Question: which pressure gives Ni4GeSn (P-6m2) a density of 9.70 g/cm³, within 0.02 g/cm³? It is answered by runs with PBEsol in VASP. Results can be obtained for 0, 2.5, 5 and 7.5 GPa, and for no other settings.

Run one is made at 2.5 GPa and gives 9.57 g/cm³. Next step: 5 GPa, chosen because the value is too low and pressure raises the density. This run gives 9.69 g/cm³. Here the result meets the target of 9.70 g/cm³ within the tolerance, and the search is finished.